Searching crystals of four elements for a given longitudinal speed of sound

The runs below search 12 crystals of four elements for one whose longitudinal speed of sound is 3.346 km/s, allowing 0.200 km/s either way. Each run covers one candidate and uses PBEsol in the unnamed plane-wave code. Each candidate's mean atomic mass was available from the start and is listed below.

```
candidate           mean atomic mass (u)
Ga2BSbAs2 (P3m1)                      70
LiIn2BiSe2 (I-4m2)                   101
Zr3NbC2N2 (R-3m)                      52
Mg4Si3SnN8 (P3m1)                     26
MgBePb2As4 (I-4)                      93
In3AsPN (P3m1)                        77
GaInAsP (P-4m2)                       73
Sc4GaInN6 (Pm)                        37
Al2InBiAs2 (P3m1)                     88
AlAgSiTe4 (I-4)                       96
Y2ScAlN4 (Cm)                         38
Ga3InTe2S4 (Cm)                       71
```

Among crystals of four elements, earlier results suggest that the longitudinal speed of sound mostly falls as the mean atomic mass rises. The search uses this to choose the next candidate. The search starts with Sc4GaInN6, whose longitudinal speed of sound turns out to be 8.048 km/s. Too high, so the next choice is MgBePb2As4, whose mean atomic mass is higher (93 u). The result is 3.716 km/s. By a linear estimate from the last two results, the target corresponds to a mean atomic mass near 98 u. The closest remaining candidate is AlAgSiTe4 (96 u), which yields 3.319 km/s. The search stops here, since this crystal is the one that was looked for.